# Searching films with (010) faces that contain tin for a target work function

We ask which of 8 films with (010) faces that contain tin has a work function of 4.562 eV, within 0.020 eV. We compute the work function for one candidate at a time with PBEsol in the unnamed plane-wave code. Known values of the mean nearest-neighbour distance, from earlier calculations, are listed for each candidate in the table.

| candidate | crystal structure | film | mean nearest-neighbour distance (Å) |
|---|---|---|---|
| Y2Al3SiSn(010) | Cm | 6.2 Å | 2.7252 |
| CuAg2Sn(010) | P2_1/m | 9.1 Å | 2.7104 |
| GeSn2N4(010) | P2_1/m | 5.0 Å | 1.9011 |
| SnPb4Se5(010) | R-3m | 6.4 Å | 2.8120 |
| NiSn(010) | Pnma | 9.5 Å | 2.5243 |
| Fe2SnSb3(010) | – | 13 Å, Sn at the surface | 2.5077 |
| SiSn2Pb(010) | P2_1/m | 4.4 Å | 2.7714 |
| Ni3Sn3Bi(010) | Cm | 10.2 Å | 2.5633 |

In earlier results for films with (010) faces that contain tin, a larger mean nearest-neighbour distance usually accompanies a smaller work function. Candidates are chosen with this in mind.

We start with Y2Al3SiSn(010), which gives 3.918 eV.

Since the value is below the target, we try NiSn(010), with a smaller mean nearest-neighbour distance of 2.5243 Å. This gives 4.602 eV.

Fitting a straight line to the last two results gives a mean nearest-neighbour distance of about 2.5360 Å. Of the candidates left, Ni3Sn3Bi(010) lies closest with 2.5633 Å. The calculation returns 4.470 eV.

A total of three runs did not yield the wanted crystal. The search rule, together with these results, points to a mean nearest-neighbour distance between 2.5243 Å and 2.5633 Å. None of the untried candidates has a mean nearest-neighbour distance within these bounds. The result closest to the target was that of NiSn(010), at 4.602 eV.